# Search over share of Be replaced by Mg for a chosen lattice parameter c of Be (hcp)

Which share of Be replaced by Mg gives Be (hcp) a lattice parameter c of 4.68 Å, within 0.08 Å? Each run is a PBEsol calculation in Quantum ESPRESSO. Runs are limited to 0, 12.5, 50, 75 and 100 %.

Run 1 at 100 % yields 5.12 Å. First run at an extreme setting: the value is too high. All remaining settings lie on one side of it. Next is 75 %, with a result of 4.67 Å. This is within the tolerance, so the search ends.